## Mean nearest-neighbour distance of Na2HCl (R-3m) tuned by biaxial strain in the (0001) plane

Task: find the biaxial strain in the (0001) plane at which the mean nearest-neighbour distance of Na2HCl (R-3m) reached 2.5591 Å, within 0.0020 Å. Calculations were run with PBE+D2 in ABINIT. Settings available for the runs: 0, +1, +2 and +3 %. Nothing in between could be run.

Run 1 was made at 0 % and gave 2.5333 Å. So far the result was too low. It is known that stretching a crystal usually moves its atoms apart. On that basis +2 % was chosen next. It gave 2.5590 Å. The search ended here, since the result was inside the tolerance. Total: two runs.